I look for a substitution energy of 0.84 eV, within 0.20 eV, among 11 tin-doped crystals. The calculations are done with r2SCAN in VASP, one crystal at a time. From earlier calculations I already know the distance to the site's neighbours of each candidate:

```
candidate  crystal structure                      defect  mean distance to neighbours (Å)
YSc4InN6                  Cm  Sn-doped, cell of 24 atoms                            2.273
La2BiO2               I4/mmm  Sn-doped, cell of 25 atoms                            3.934
Si4Ge                    R3m  Sn-doped, cell of 30 atoms                            2.534
Al3Ga4As7                R3m  Sn-doped, cell of 42 atoms                            2.574
HfTiN2                P4/mmm  Sn-doped, cell of 32 atoms                            2.205
Al2Cu           antifluorite  Sn-doped, cell of 24 atoms                            2.557
AlInB2P4                Amm2  Sn-doped, cell of 32 atoms                            2.475
NbAlRu2              Heusler  Sn-doped, cell of 32 atoms                            2.720
BaCd2P2                P-3m1  Sn-doped, cell of 30 atoms                            2.833
ZrAl2Ga               I4/mmm  Sn-doped, cell of 36 atoms                            2.975
TiTaAl6               P4/mmm  Sn-doped, cell of 32 atoms                            2.882
```

Among tin-doped crystals, a larger distance to the site's neighbours has mostly gone with a lower substitution energy in earlier results, so I let that steer the search. For Sn-doped ZrAl2Ga, the first candidate, I find 0.55 eV. Since the value lies below the target, I choose a crystal with a smaller distance to the site's neighbours. This is Sn-doped TiTaAl6 (2.882 Å), which gives 0.82 eV. This is near enough to 0.84 eV, and I take this crystal as the one sought.